**Searching crystals of space group Pm-3m for a given Debye temperature**

The question is which of 15 crystals of space group Pm-3m has a Debye temperature of 410 K, within 20 K. To answer it, the Debye temperature is calculated with LDA in Quantum ESPRESSO, one candidate after the other. Below, the mean nearest-neighbour distance of each candidate is given as found in earlier calculations.

```
candidate  mean nearest-neighbour distance (Å)
Sr4TeS3                                   3.04
La4AsP3                                   2.99
La4Sb3As                                  3.16
Li4HI3                                    2.81
Ca4Se3O                                   2.80
BaCd3F8                                   2.35
ScPb3S4                                   2.85
Sc3GaPb                                   2.67
Li4H3I                                    2.46
Sr3SnTe4                                  3.24
BaMg3O4                                   2.37
Sc3PbS4                                   2.66
Ti4C3N                                    2.12
LaB6                                      1.84
Li4I3Br                                   2.85
```

For crystals of space group Pm-3m, earlier results suggest that the mean nearest-neighbour distance and the Debye temperature tend to move in opposite directions. Candidates with a larger mean nearest-neighbour distance are therefore expected to have a lower Debye temperature. The search begins with La4AsP3. Its Debye temperature is 318 K. To bring the value up, the search moves to a smaller mean nearest-neighbour distance. With 2.85 Å, ScPb3S4 is chosen, and it gives 239 K. Against expectation, ScPb3S4 gives a value further from the target, so the mean nearest-neighbour distance is only part of the picture. The search continues. Since the value is too low, we turn to Li4H3I, with a smaller mean nearest-neighbour distance of 2.46 Å. The result is 412 K. That matches the target of 410 K, so this is the crystal that was sought.